### Screening crystals of two elements for a chosen transverse speed of sound

This section searches 14 crystals of two elements for a transverse speed of sound of 4.1 km/s, within 0.1 km/s. Each candidate is calculated in turn with PBEsol in the unnamed code.

Previous calculations provide the volume per atom of all candidates. The table below lists them.

| candidate | volume per atom (Å³) |
|---|---|
| CaI2 (Pnnm) | 39.77 |
| Si3N4 (I-43d) | 9.60 |
| CdTe (wurtzite) | 34.18 |
| WSi2 (I4/mmm) | 13.36 |
| Nb8In (I4/mmm) | 17.94 |
| Zn3Pt (P-6m2) | 14.26 |
| Cd2Ge (antifluorite) | 22.64 |
| VNi2 (Immm) | 10.99 |
| Zr3C2 (P-3m1) | 15.28 |
| ThAg2 (P6/mmm) | 21.99 |
| TaB2 (P6_3/mmc) | 9.63 |
| Ta2Ag (CdI2 type) | 17.53 |
| ZrO2 (Pbca) | 13.19 |
| PaPt3 (P6_3/mmc) | 17.58 |

Among crystals of two elements, a larger volume per atom mostly goes with a lower transverse speed of sound. The search uses this to pick candidates.

The first candidate is CdTe. Its transverse speed of sound comes out as 1.5 km/s. Too low a value calls for a smaller volume per atom. The next candidate is Nb8In, at 17.94 Å³. The result is 2.2 km/s. The result is too low. So the search turns to a smaller volume per atom. The choice is TaB2, at 9.63 Å³. Its result is 4.6 km/s. The straight line through the last two results points to a volume per atom of about 11.36 Å³. The next candidate is VNi2, at 10.99 Å³. Its value is 3.4 km/s. The volume per atom of the wanted crystal is expected between 9.63 Å³ and 10.99 Å³. This follows from the results so far and the rule used in the search. No untried candidate falls between these values. The search closes after four runs. The nearest result is that of TaB2, at 4.6 km/s.